**Control of the mean nearest-neighbour distance of Zr3CN (R3c) by the biaxial strain in the (10-10) plane**

The mean nearest-neighbour distance of Zr3CN (R3c) should reach 2.259 Å, within 0.003 Å. The biaxial strain in the (10-10) plane needed for this is found from PET-OMAD-S calculations in UPET. Calculations are available only at the following settings: -1, 0, +1 and +2 %.

Starting at +1 %, the value comes out as 2.272 Å.

Because stretching a crystal usually moves its atoms apart and the value so far is too high, 0 % is the setting to try next. It gives 2.265 Å.

Drawing a straight line through the last two results puts the target near −0.9 %. At −1 %, the nearest setting, the value is 2.250 Å.

No available setting meets the target of 2.259 Å. The results for the neighbouring settings −1 % and 0 % bracket it, but neither lies within the tolerance. The closest is 0 %, with 2.265 Å. A straight line between the two results reaches the target at about −0.4 %.